# Crystals of space group Cm screened by mean nearest-neighbour distance

Our candidates are 12 crystals of space group Cm. The goal is a mean nearest-neighbour distance of 1.974 Å, within 0.030 Å. Each calculation uses SevenNet-0 in SevenNet 0.13.0 and covers one crystal. The table below gives the known mean atomic mass of each candidate.

| candidate | mean atomic mass (u) |
|---|---|
| Be3HgS4 | 44 |
| Ga2InBN4 | 40 |
| YScB2N4 | 26 |
| In6As5P | 91 |
| Hf2TiVO8 | 49 |
| Mg2CuGeO4 | 31 |
| Ga2Cd3SnO8 | 52 |
| Al3GaS6 | 34 |
| Ge2TeSe | 88 |
| YScIn2N4 | 52 |
| Ga3SbAsP | 73 |
| Al2Ga3Sb4As | 83 |

To choose, we use what earlier results show for crystals of space group Cm. Those with a higher mean atomic mass mostly have a larger mean nearest-neighbour distance as well.

First candidate: Be3HgS4. Its mean nearest-neighbour distance is 2.174 Å.

This is too high, so we go to a crystal with a lower mean atomic mass. That is Al3GaS6, with 34 u. Its result is 2.308 Å.

For Al3GaS6, the value went the wrong way. The rule of thumb did not hold here. The mean atomic mass is only part of the story, so we continue. We are above the target. So we look for a lower mean atomic mass. YScB2N4, at 26 u, gives 1.660 Å.

A linear estimate through the last two points gives a mean atomic mass of about 30 u. Among the remaining crystals, Mg2CuGeO4 is nearest (31 u). We get 1.990 Å.

This is the crystal we were looking for.